### Matching a target electron affinity within a set of films that contain sulfur

To find a crystal with an electron affinity of 4.373 eV (tolerance 0.100 eV) among 13 films that contain sulfur, we calculated candidates individually with PBEsol in VASP. Below, the candidates are listed together with their band gap, taken from earlier calculations.

\begin{tabular}{lrrr}
\hline
candidate & crystal structure & film & band gap (eV) \\
\hline
NaSnS2(11-20) & R-3m & 7.7 Å & 1.18 \\
PtSnS4(110) & Imma & 10.2 Å & 0.59 \\
Li2S(110) & antifluorite & 22.1 Å & 3.31 \\
Cu4Au2S3(001) & – & 8 Å, Au at the surface & 0.86 \\
Na3PSeS3(001) & – & 14 Å, Se at the surface & 2.15 \\
MgCd4Se4S(100) & Imm2 & 8.5 Å & 1.54 \\
CuBiS2(010) & Pnma & 7.8 Å & 0.50 \\
La2SO2(10-11) & P-3m1 & 9.3 Å & 2.86 \\
NaBiSeS(11-20) & R3m & 4.1 Å & 2.10 \\
HgS(11-20) & wurtzite & 8.3 Å & 0.94 \\
Zn3Se2S(100) & Cmc2\_1 & 11.7 Å & 2.10 \\
Ge2TeS(010) & Cm & 9.9 Å & 0.54 \\
Mg5SeS4(11-20) & R3m & 6.0 Å & 2.86 \\
\hline
\end{tabular}

Guided by earlier results for films that contain sulfur, candidates were chosen on the basis that a larger band gap mostly goes with a smaller electron affinity among them.

The first candidate, Mg5SeS4(11-20), gives an electron affinity of 3.122 eV.

The result falls short of the target. Moving to a smaller band gap, we calculated MgCd4Se4S(100) (1.54 eV) and obtained 4.266 eV.

Assuming a linear relation between the last two points, the target corresponds to a band gap of roughly 1.42 eV. Among the candidates left, NaSnS2(11-20) is closest at 1.18 eV, and it yields 3.700 eV.

The result for NaSnS2(11-20) moved away from the target, contrary to the rule of thumb, so the band gap is evidently not the only factor. The search continues. Next, CuBiS2(010) was chosen for its smaller band gap of 0.50 eV, since the previous value was too low. It yields 4.405 eV.

Since its value matches the target of 4.373 eV within the tolerance, this crystal is the one that was looked for.